The aim of this search is to find the share of C replaced by Ge at which the maximum zone-centre vibration frequency of SiC (wurtzite) reaches 415 cm⁻¹, within 20 cm⁻¹. Each setting is checked by a calculation with PBEsol in the unnamed plane-wave code. Runs are possible only at the following settings: 0, 16.7, 50, 83.3 and 100 %.

The first run, at 83.3 %, gives 679 cm⁻¹. This is too high, and a single run does not show which way the setting should move, so a second run follows at 16.7 %. It gives 803 cm⁻¹. Reversing the direction of the previous step, which proved wrong, the run at 100 % yields 404 cm⁻¹. Since the result falls inside the tolerance, the search is complete after three runs. An interpolation between the calculated points places the exact value of 415 cm⁻¹ at about 99.3 %.